To determine the biaxial strain in the (0001) plane at which HfTi4Se10 (P-3m1) attains a density of 6.166 g/cm³, within 0.020 g/cm³, a series of PBE+D3(BJ) calculations was carried out in VASP 6.6.1. Calculations are available only at -2.4, -1.2, 0, +1.2 and +2.4 %, so the search is confined to these settings.

A first run at -2.4 % produces 6.283 g/cm³. Because stretching a crystal usually lowers its density, a result that is too high points to the side of the range where -1.2 % lies, and the run at that setting gave 6.168 g/cm³. That result falls within the tolerance, which brought the search to an end.